The question is at which pressure the lattice parameter a of TiCu4S4 (I-42m) reaches 5.236 Å, within 0.010 Å. Calculations with MACE-MPA-0 in MACE answer it. Runs are available only at 0, 5, 10 and 20 GPa.

The first setting is 0 GPa. It gives 5.421 Å.
The result so far is too high. Since pressure usually shortens the lattice parameters, the next setting is 5 GPa. It gives 5.319 Å.
A linear estimate from the last two runs puts the target near 9.1 GPa. The closest available setting is 10 GPa, which gives 5.240 Å.
The result is close enough to the target. The search took three runs.